We seek the biaxial strain in the (0001) plane that brings the effective electron mass of NaNbN2 (R-3m) to 0.621 mₑ. The tolerance is 0.008 mₑ. Calculations use PBEsol in VASP. Calculations are available only at 0, +1, +2 and +3 %.

At 0 %, the result is 0.601 mₑ. The search began at an end of the available settings. That result falls short of the target. The next candidate is +1 %, on the only side left. It yields 0.639 mₑ. Between the neighbouring settings 0 % and +1 %, the result passes through the target of 0.621 mₑ. Neither setting is within the tolerance. The nearest result is 0.639 mₑ at +1 %. By linear interpolation, the target would be reached at about +0.5 %.